A crystal with a maximum zone-centre phonon frequency without LO shift of 618.2 cm⁻¹, within 20.0 cm⁻¹, was sought among 10 crystals of space group P6_3/mmc. The maximum zone-centre phonon frequency without LO shift was calculated for one candidate after another with PBEsol in VASP. The table below gives the mean nearest-neighbour distance for each candidate, as obtained in earlier calculations.

| candidate | mean nearest-neighbour distance (Å) |
|---|---|
| YOs2 | 2.75 |
| CsNa2 | 4.05 |
| AlAgS2 | 2.35 |
| InAuO2 | 2.07 |
| Cs2S | 3.48 |
| AlC | 2.01 |
| MoN | 2.15 |
| Nb2BAs | 2.37 |
| AuSiB | 2.27 |
| BaNa2 | 3.76 |

For crystals of space group P6_3/mmc, a larger mean nearest-neighbour distance has been found in earlier results to go mostly with a lower maximum zone-centre phonon frequency without LO shift. The choice was guided by this. For AuSiB, the first candidate, the maximum zone-centre phonon frequency without LO shift came out as 753.8 cm⁻¹. To bring the result down, YOs2 was taken next, as its mean nearest-neighbour distance of 2.75 Å is larger. It gave 218.8 cm⁻¹. A linear estimate from the last two results places the target at a mean nearest-neighbour distance of about 2.39 Å. The nearest remaining candidate is Nb2BAs, at 2.37 Å, which gave 623.0 cm⁻¹. This lies within the tolerance, and the search was stopped after three runs, with this crystal as the result.